In8As7P (I-42m): volume per atom controlled by pressure

The aim was to find the pressure for which the volume per atom of In8As7P (I-42m) equals 27.5 Å³ within 0.1 Å³. All runs used MACE-MPA-0+D3(BJ) in MACE. Calculations are available only at the following settings: 0, 0.5, 1 and 2 GPa.

An initial calculation at 0 GPa yields 28.3 Å³. It is known that pressure lowers the volume per atom. As the value so far was too high, the search moved to 0.5 GPa, where the result was 28.1 Å³. The straight line through the last two points meets the target at roughly 2.00 GPa. We therefore ran 2 GPa, the nearest available setting, and obtained 27.5 Å³. The result is within the tolerance, so no further runs were required.